# Selecting among crystals that contain silver by density

We search 11 crystals that contain silver for a density of 7.59 g/cm³, allowing 0.40 g/cm³. One candidate at a time is calculated with PBE in the unnamed plane-wave code.

The following table gives the known mean atomic mass for every candidate.

```
candidate	structure	mean atomic mass (u)
AgCl	zinc blende	71.66
AgBi	P4/mmm	158.43
AgPb2	I4/mmm	174.09
KAg	WC type	73.48
Ag2Pt	cubic Laves	136.94
AgPd3Pt5Rh2Ru5	P1	132.11
RbAgBr2	R-3m	88.29
CdAgBr3	R3m	92.00
Ag3IO	Pm-3m	93.30
AgCl	P-3m1	71.66
AgPbF4	P6/mmm	65.18
```

Guide for the search: in earlier results for crystals that contain silver, a higher mean atomic mass mostly came with a higher density.

The calculation for AgBi, the first candidate, gives 10.58 g/cm³. The result is too high. With a lower mean atomic mass of 132.11 u, AgPd3Pt5Rh2Ru5 is next and gives 14.79 g/cm³. The rule of thumb fails for AgPd3Pt5Rh2Ru5, whose result moved away from the target. The mean atomic mass is therefore not the only thing that counts. Since the value is too high, a candidate with a lower mean atomic mass is chosen, namely AgPbF4 (65.18 u). The calculation gives 7.78 g/cm³. Its value matches the target of 7.59 g/cm³ within the tolerance, so this is the crystal we were looking for.